### Finding the biaxial strain in the (111) plane that gives BeSe (zinc blende) the wanted band gap

Problem: at which biaxial strain in the (111) plane does the band gap of BeSe (zinc blende) reach 2.21 eV, to within 0.01 eV? We answer this with PBEsol calculations in FLEUR MaX-R8.1. The structures used here were not relaxed with the same method: they had been relaxed with HSE06 beforehand. Keep in mind that calculations are available only at -3, -2, -1 and 0 %, so the answer has to be one of these settings.

At 0 %, the first calculation yields 2.48 eV. Result of the first run, at an extreme setting: too high. Settings on one side are therefore excluded, and −1 % is run next. It gives 2.41 eV. Drawing a straight line through the last two results, we expect the target at about −3.9 %. The nearest setting we can use is −3 %, and it gives 2.21 eV. The target is met within the tolerance, and the search is complete.

To close, the table shows all runs in the order in which they were made.

| strain (%) | band gap (eV) |
|---|---|
| 0 | 2.48 |
| −1 | 2.41 |
| −3 | 2.21 |